## A target mean nearest-neighbour distance among crystals of three elements

The question now is which of 16 crystals of three elements has a mean nearest-neighbour distance of 2.908 Å, to within 0.040 Å. I calculate the mean nearest-neighbour distance with r2SCAN in VASP, one candidate at a time. The following table gives the mean atomic mass of the candidates, which is known beforehand.

| candidate | mean atomic mass (u) |
|---|---|
| TiTaO4 (P-42_1m) | 48.8 |
| Cs3AuSe (P6_3/mmc) | 134.9 |
| Hf5InN6 (C2/m) | 90.9 |
| CaMg2Sb2 (P-3m1) | 66.4 |
| BaMg3O4 (Pm-3m) | 34.3 |
| YNiC2 (Amm2) | 42.9 |
| LiInO2 (I4_1/amd) | 38.4 |
| Ti2TaSi6 (C222) | 49.5 |
| CrAuO2 (R-3m) | 70.2 |
| Si5PbC6 (Cm) | 35.0 |
| Al5Ga3As8 (Cm) | 59.0 |
| Al2B3As5 (R3m) | 46.1 |
| CoNi2Cu2 (R3m) | 60.7 |
| Li2CuSb (F-43m) | 49.8 |
| NaZn2Ge2 (I4/mmm) | 59.8 |
| In2SbAs (P-6m2) | 106.6 |

Within crystals of three elements, earlier results point to a trend: the mean atomic mass and the mean nearest-neighbour distance mostly increase together. I choose the next candidate with this in mind.

My first choice is LiInO2, with a result of 2.171 Å. The result is too low. The next candidate should have a higher mean atomic mass, so I take Hf5InN6, with 90.9 u, and obtain 2.255 Å. Too low, then. I move to Cs3AuSe, whose mean atomic mass is higher at 134.9 u, and get 3.540 Å. From a linear estimate based on the last two results, the target should lie near a mean atomic mass of 113.3 u. The closest remaining candidate is In2SbAs (106.6 u). It gives 2.918 Å. This is close enough to the target of 2.908 Å, so I stop here with this crystal after four runs.